A search for a target strain normal to the plane of GaP (zinc blende) by adjusting the biaxial strain in the (001) plane

At which biaxial strain in the (001) plane does the strain normal to the plane of GaP (zinc blende) come to -0.436 %, within 0.090 %? This is answered with calculations using PBEsol in VASP. The choice is limited to -1, -0.5, +0.5 and +1 %, because runs were possible only at these settings.

At +1 %, the first calculation gives -0.898 %.

Up to this point the value was too low. It is known that a crystal that is stretched in a plane usually gets thinner across it, so the search moved to -0.5 % and obtained 0.443 %.

A linear estimate based on the last two runs points to about +0.48 %. We therefore run at +0.5 %, the closest available setting, and obtain -0.448 %.

This meets the target within the tolerance, which ended the search.